### Screening crystals that contain lead for a target volume per atom

This study searches among 13 crystals that contain lead for one with a volume per atom of 14.844 Å³, to within 0.200 Å³, calculating candidates one by one with SevenNet-0+D3(BJ) in SevenNet. The table below gives the known mean atomic mass of every candidate.

```
candidate	mean atomic mass (u)
ZrTi2Pb3O9 (Pmm2)	63.5
La2ZrPbO6 (P2_1/c)	67.2
TaPbSbO6 (F-43m)	67.3
BaTi2PbO6 (I4mm)	53.6
Sn3PbO4 (Amm2)	78.4
CaHfTiPbO6 (Pm)	57.0
Ca2SnPbO6 (C2/m)	50.2
Li2GePbTe4 (I-4)	100.5
ZrTiPb2O6 (P4/mbm)	64.9
CaSn2PbO6 (P4/mmm)	58.1
PbZrO3 (P4mm)	69.3
ZrTiPb2O6 (P4/mcc)	64.9
Ba2HfPbO6 (P4/mmm)	75.6
```

Previous work on crystals that contain lead indicates that a higher mean atomic mass usually accompanies a larger volume per atom. This relation helps decide which candidate to try next. The first calculation, for Ca2SnPbO6, yields a volume per atom of 13.462 Å³. Since the last result is too low, BaTi2PbO6 is chosen next for its higher mean atomic mass of 53.6 u. The calculation gives 13.009 Å³. The calculation for BaTi2PbO6 did not follow the rule of thumb, as its result lies further from the target. The mean atomic mass is thus only a rough guide, and the search proceeds. To raise the value toward the target, we move to a higher mean atomic mass with CaSn2PbO6, whose mean atomic mass is 58.1 u. Its result is 13.488 Å³. Joining the last two results with a straight line points to a mean atomic mass of about 70.8 u. Among those still untried, PbZrO3 (69.3 u) is nearest, and its result is 14.894 Å³. This crystal meets the requirement, and the search is complete after four runs.